Adjusting the strain along [11-20] under uniaxial stress to give LuAl7Au3 (R-3c) a chosen uniaxial stress

Here I looked for the strain along [11-20] under uniaxial stress that gives LuAl7Au3 (R-3c) a uniaxial stress of -1.45 GPa, allowing a deviation of 0.10 GPa. All runs used r2SCAN in the unnamed code. One thing to be aware of is that the setting cannot be varied freely. Runs are possible at -1, -0.5, +0.5 and +1 % and at no other values.

The first run, at -0.5 %, gives -0.71 GPa.

The current result is too high, and more stretching needs more tensile stress. Putting those two together, the next setting to try was -1 %. It gave -1.45 GPa. That is within the tolerance, so the search stops here.